A crystal with a minimum direct gap of 1.65 eV within 0.10 eV is sought among 12 crystals of three elements. The calculations, performed one candidate at a time, employ r2SCAN+D3(BJ) in GPAW. The mean atomic mass of each candidate, already known, is listed below.

```json
[
  {"candidate": "Al6AsP5", "structure": "P-4m2", "mean atomic mass (u)": 32.6},
  {"candidate": "Hf2TiSe6", "structure": "P-3m1", "mean atomic mass (u)": 97.6},
  {"candidate": "Bi2TeS2", "structure": "I4_1md", "mean atomic mass (u)": 121.9},
  {"candidate": "BiSbSe3", "structure": "Cm", "mean atomic mass (u)": 113.5},
  {"candidate": "In3As2P", "structure": "I-4m2", "mean atomic mass (u)": 87.5},
  {"candidate": "Mg3ICl5", "structure": "P31m", "mean atomic mass (u)": 41.9},
  {"candidate": "Al8Se7S", "structure": "Pm", "mean atomic mass (u)": 50.0},
  {"candidate": "WMo3S8", "structure": "Cm", "mean atomic mass (u)": 60.7},
  {"candidate": "Zn2BrCl3", "structure": "P3m1", "mean atomic mass (u)": 52.8},
  {"candidate": "AlBAs2", "structure": "R3m", "mean atomic mass (u)": 46.9},
  {"candidate": "HfSnSe4", "structure": "P-3m1", "mean atomic mass (u)": 102.2},
  {"candidate": "W2Se3S", "structure": "P-3m1", "mean atomic mass (u)": 106.1}
]
```

Among crystals of three elements, previous calculations indicate that a higher mean atomic mass generally accompanies a smaller minimum direct gap, and the selection is made accordingly. Calculation of the minimum direct gap of BiSbSe3, the first candidate, gives 0.40 eV. The value lies below the target. The next candidate, In3As2P, has a lower mean atomic mass of 87.5 u and gives 0.46 eV. This result is too low, so a crystal with a lower mean atomic mass is chosen next: Zn2BrCl3, with a mean atomic mass of 52.8 u. It gives 3.97 eV. The result being too high, the search proceeds to WMo3S8, whose mean atomic mass of 60.7 u is higher. It returns 1.60 eV. This crystal is therefore the one sought, and the search ends after four runs.